# Searching crystals that contain tellurium for a wanted value of effective electron mass

The exercise asked which of 9 crystals that contain tellurium had an effective electron mass of 0.18 mₑ, within 0.02 mₑ. The effective electron mass was calculated with LDA in PySCF, one candidate at a time. Before these calculations, the crystal structures had been relaxed with rVV10. The minimum direct gap of each candidate was already known from earlier calculations and is listed below.

| candidate | minimum direct gap (eV) |
|---|---|
| MoTeSe (P6_3mc) | 1.147 |
| Ge4TeSeS2 (Pm) | 0.741 |
| Ge2TeSe (Pmc2_1) | 0.427 |
| GeBi3SbTe7 (P3m1) | 0.307 |
| Pb4TeSeS2 (Pm) | 0.410 |
| Si4Sn4Te9S3 (P1) | 1.004 |
| WMoTe4 (P-6m2) | 0.792 |
| Sn4TeSeS2 (Pm) | 0.713 |
| GeSb2Te2Se2 (R3m) | 0.394 |

Among crystals that contain tellurium, earlier results showed that the effective electron mass was mostly larger where the minimum direct gap was larger. The search followed this trend.

The search started with WMoTe4. Its effective electron mass was 0.50 mₑ. Since the last result was too high, a candidate with a smaller minimum direct gap was taken. For GeBi3SbTe7 (0.307 eV), 0.11 mₑ was obtained. Treating the last two results as lying on a straight line suggested a minimum direct gap of about 0.394 eV, so GeSb2Te2Se2, with 0.394 eV, was calculated next, yielding 0.12 mₑ. The value lay below the target, so the search moved to a larger minimum direct gap. For Ge2TeSe, with 0.427 eV, the calculation gave 0.18 mₑ. The result was within the tolerance of the target, which identified this crystal as the one sought.